### Electron affinity of single layers: selection of a candidate

Which of 12 single layers has an electron affinity of 5.442 eV, within 0.040 eV? Candidates are calculated one at a time with PBEsol in GPAW 26.7.0. All structures used here had previously been relaxed with PBE. Values of the band gap from earlier calculations are available for the candidates and are summarised below.

| candidate | band gap (eV) |
|---|---|
| BaCaBi2S4F2 | 0.8 |
| GeSnO2 | 2.5 |
| PtSnS4 | 1.3 |
| In6TeSe3S2 | 1.3 |
| BiSbTeSe2 | 0.8 |
| MoSe2 | 1.4 |
| GeBiSbTe2Se2 | 0.9 |
| ZrSeS | 0.4 |
| SnBiSbSe4 | 0.5 |
| Sc2Te3 | 0.6 |
| MnBiSbTe4 | 0.5 |
| BaBiS2F | 0.9 |

For single layers, earlier results indicate that the electron affinity is mostly smaller when the band gap is larger. This rule guided the next choice.

For the first candidate, BaCaBi2S4F2, the result is 4.378 eV.

Since the value is too low, the next candidate should have a smaller band gap. ZrSeS (0.4 eV) is chosen and gives 5.433 eV.

With this result the search is complete: this crystal is the one required.